The question for Sc2TaNbO8 (I-4) is at which biaxial strain in the (001) plane its band gap reaches 3.95 eV, within 0.01 eV. We answer it with r2SCAN+D3(BJ)-ATM calculations in the unnamed plane-wave code. The crystal structures were relaxed beforehand with r2SCAN, a different method from the one used for these values. Only the settings -3, -2, -1 and 0 % are available for runs.

Our first calculation was done at 0 %. It gives 3.88 eV. The first run already used the setting at the end of the range, and its value came out too low. Only settings on one side remain, so the next run used -1 %, which gave 3.91 eV. A straight line through the last two runs reaches the target at about -2.3 %. The nearest setting available is -2 %, and it gives 3.93 eV. Drawing a straight line through the last two results puts the target at roughly -3.0 %. The next run was therefore at -3 %, the nearest available setting, and gives 3.96 eV. That result falls inside the tolerance, and the search ends after four runs.